The question addressed was which of 12 crystals that contain germanium attains an effective hole mass of 0.49 mₑ, within 0.10 mₑ. The effective hole mass was calculated successively for single candidates, using LAK with VASP. All structures had been relaxed previously, using r2SCAN. The band gap of each candidate is known from earlier calculations and is listed below.

| candidate | structure | band gap (eV) |
|---|---|---|
| Mg2SiGeSe6 | R3 | 0.864 |
| SiGeSn2O8 | Pmmn | 2.762 |
| ZnGe2O5 | P-1 | 3.063 |
| Si5Ge6Sn | Cm | 0.774 |
| Si6GeC5 | P31m | 2.248 |
| Si3GeO8 | C2 | 5.532 |
| HfSiGe2O8 | Cmmm | 3.427 |
| Ge2SnTe2Se | P3m1 | 0.631 |
| BaHgGeSe4 | Ama2 | 1.816 |
| SiGe4Sn | I-4m2 | 0.556 |
| CsGeI3 | P4/mbm | 0.529 |
| GeSnO4 | P312 | 3.171 |

In earlier results for crystals that contain germanium, candidates with a larger band gap mostly showed a larger effective hole mass as well. The search is directed accordingly.

The calculations began with HfSiGe2O8, whose effective hole mass came out as 1.74 mₑ.

A result above the target was obtained, so BaHgGeSe4 was selected, having a smaller band gap of 1.816 eV. The calculation gave 0.80 mₑ.

A linear estimate from the last two results indicated a band gap of about 1.285 eV. The nearest remaining candidate, Mg2SiGeSe6 (0.864 eV), yielded 0.55 mₑ.

This crystal is therefore the one that was sought, and the search is ended.